Question: which of 12 crystals that contain indium reaches an elastic constant C12 of 172.48 GPa, within 5.00 GPa? I answer it one calculation at a time, with PBE in VASP.

Earlier calculations give the mean nearest-neighbour distance of each candidate:

```json
[
  {"candidate": "ScGaIn2O6 (P-6m2)", "mean nearest-neighbour distance (Å)": 2.059},
  {"candidate": "ScAl2InN4 (R-3m)", "mean nearest-neighbour distance (Å)": 2.141},
  {"candidate": "AlInP2 (P3m1)", "mean nearest-neighbour distance (Å)": 2.432},
  {"candidate": "AlIn2As3 (I-4m2)", "mean nearest-neighbour distance (Å)": 2.586},
  {"candidate": "InTlTe2 (I4/mcm)", "mean nearest-neighbour distance (Å)": 3.060},
  {"candidate": "MgIn3 (P4/mmm)", "mean nearest-neighbour distance (Å)": 3.229},
  {"candidate": "AlIn4As3P2 (R3m)", "mean nearest-neighbour distance (Å)": 2.572},
  {"candidate": "AlGa2In2P5 (R3m)", "mean nearest-neighbour distance (Å)": 2.427},
  {"candidate": "Li2InTl (F-43m)", "mean nearest-neighbour distance (Å)": 3.039},
  {"candidate": "Ga2InSb3 (P6_3mc)", "mean nearest-neighbour distance (Å)": 2.727},
  {"candidate": "InB3N4 (P-43m)", "mean nearest-neighbour distance (Å)": 1.717},
  {"candidate": "YScInN3 (P3m1)", "mean nearest-neighbour distance (Å)": 2.332}
]
```

I rely on a trend seen in earlier results for crystals that contain indium: a larger mean nearest-neighbour distance usually means a lower elastic constant C12.

I start with AlIn4As3P2. Its elastic constant C12 comes out at 36.14 GPa.

Below target. The next choice is InB3N4, with a smaller mean nearest-neighbour distance of 1.717 Å, giving 172.93 GPa.

This is the crystal I was looking for.